# Searching over the pressure for a wanted lattice parameter a of Ta2Al (P4_2/mnm)

The task is to find the pressure at which Ta2Al (P4_2/mnm) has a lattice parameter a of 9.7512 Å. A deviation of 0.0080 Å is allowed. Each run uses r2SCAN in VASP. The calculations can be done only at 0, 2.5, 5, 7.5 and 10 GPa.

The first setting tried is 7.5 GPa. It yields 9.7833 Å. The result so far is too high. We know that pressure usually shortens the lattice parameters. So the next run uses 10 GPa. It gives 9.7468 Å. This value is close enough to the target. No further runs are needed.